Screening films with (11-20) faces that contain sulfur for a target electron affinity

Which of 10 films with (11-20) faces that contain sulfur has an electron affinity of 3.09 eV within 0.05 eV? Electron affinity is calculated one candidate at a time with HSE06@PBE in GPAW. Crystal structures relaxed with PBEsol before these calculations.

From previous calculations, the candidates have the following band gaps:

<table>
<tr><th>candidate</th><th>crystal structure</th><th>film</th><th>band gap (eV)</th></tr>
<tr><td>Al2CS(11-20)</td><td>P3m1</td><td>3.4 Å</td><td>2.7</td></tr>
<tr><td>Li2In2TeS3(11-20)</td><td>–</td><td>8 Å, Te at the surface</td><td>2.8</td></tr>
<tr><td>LaYS3(11-20)</td><td>P3m1</td><td>9.0 Å</td><td>3.4</td></tr>
<tr><td>ZnCd2Te2S(11-20)</td><td>P3m1</td><td>4.3 Å</td><td>2.9</td></tr>
<tr><td>MgPbSeS(11-20)</td><td>R3m</td><td>4.0 Å</td><td>3.3</td></tr>
<tr><td>LiNbS3(11-20)</td><td>R-3</td><td>12.3 Å</td><td>2.0</td></tr>
<tr><td>GeS(11-20)</td><td>R3m</td><td>11.3 Å</td><td>1.2</td></tr>
<tr><td>SnPbSeS(11-20)</td><td>R3m</td><td>8.4 Å</td><td>1.4</td></tr>
<tr><td>CdPbS2(11-20)</td><td>R-3m</td><td>6.0 Å</td><td>1.1</td></tr>
<tr><td>Pb2TeS(11-20)</td><td>P3m1</td><td>8.6 Å</td><td>1.0</td></tr>
</table>

For films with (11-20) faces that contain sulfur, earlier results link a larger band gap mostly to a smaller electron affinity. The choice of candidates follows this.

1. For SnPbSeS(11-20), the first candidate, electron affinity is 3.34 eV.
2. The value is above the target, so the next candidate has a larger band gap. This is LiNbS3(11-20) (2.0 eV), which gives 4.76 eV.
3. Contrary to the rule of thumb, LiNbS3(11-20) moved the result away from the target. Something besides band gap matters here. The search goes on. Being above the target, this points to a larger band gap, so we try MgPbSeS(11-20) at 3.3 eV. It yields 2.54 eV.
4. A straight line through the last two results puts the target at a band gap of about 3.0 eV. Nearest among those left is ZnCd2Te2S(11-20) (2.9 eV), giving 3.11 eV.

Match found after four runs: this crystal meets 3.09 eV within tolerance.